I look for the biaxial strain in the (0001) plane that gives InAlN2 (R3m) a longitudinal speed of sound of 6.795 km/s, within 0.020 km/s. Method: PBEsol, run in Quantum ESPRESSO. I have no settings other than -3, -1.5, 0, +1.5 and +3 % to work with.

I start at -1.5 %. It gives 7.032 km/s. Too high. One run does not show which way to go, so I try -3 %. It gives 7.134 km/s. The last two points, joined by a straight line, put the target near +2.0 %. Closest available: +1.5 %. It gives 6.797 km/s. That is within the tolerance, so I stop here.